We ask at which biaxial strain in the (0001) plane the density of Y2AlNiO6 (R-3) reaches 5.388 g/cm³, within 0.010 g/cm³. We answer this with SevenNet-0 calculations in SevenNet. Calculations are available only at -2, -1, 0, +1 and +2 %.

At 0 %, the first calculation yields 5.514 g/cm³. The result to date is too high. The next step follows from the fact that stretching a crystal usually lowers its density. Setting +1 % gives 5.447 g/cm³. A straight line through the last two runs reaches the target near +1.9 %. The nearest available setting is +2 %. It gives 5.382 g/cm³. This agrees with the target within the tolerance, and the search ends.